## Screening crystals that contain sodium by band gap

Among 13 crystals that contain sodium, I search for a band gap of 5.079 eV within 0.300 eV, using PBE0@PBE in GPAW for one candidate after another. I used structures that had been relaxed beforehand with PBEsol. Each candidate's mean atomic mass is known beforehand and appears below.

<table>
<tr><th>candidate</th><th>structure</th><th>mean atomic mass (u)</th></tr>
<tr><td>NaTlSb2S4</td><td>C2/m</td><td>74.89</td></tr>
<tr><td>NaLaZr2O6</td><td>Cm</td><td>44.03</td></tr>
<tr><td>NaLaSn2O6</td><td>P4/mmm</td><td>49.53</td></tr>
<tr><td>NaAsF6</td><td>R-3</td><td>26.49</td></tr>
<tr><td>NaClO3</td><td>P2_13</td><td>21.29</td></tr>
<tr><td>NaInS2</td><td>Pna2_1</td><td>50.48</td></tr>
<tr><td>K2NaGaAs2</td><td>Ibam</td><td>53.46</td></tr>
<tr><td>Na2TaNbO6</td><td>P4/mmm</td><td>41.58</td></tr>
<tr><td>Na6WSnO8</td><td>P2</td><td>35.53</td></tr>
<tr><td>Na2TaNbO6</td><td>Fm-3m</td><td>41.58</td></tr>
<tr><td>Na3P</td><td>I4/mmm</td><td>24.99</td></tr>
<tr><td>NaNbS2</td><td>P6_3/mmc</td><td>45.00</td></tr>
<tr><td>Na2CdSe2</td><td>Ibam</td><td>63.27</td></tr>
</table>

For crystals that contain sodium, a higher mean atomic mass has mostly gone with a smaller band gap in earlier results, and this guided my choice.

1. I start with Na2TaNbO6 (P4/mmm), whose band gap comes out at 4.262 eV.
2. Since the value is below the target, I choose Na6WSnO8, whose mean atomic mass is lower at 35.53 u. Its result is 5.227 eV.

This is the crystal I was looking for.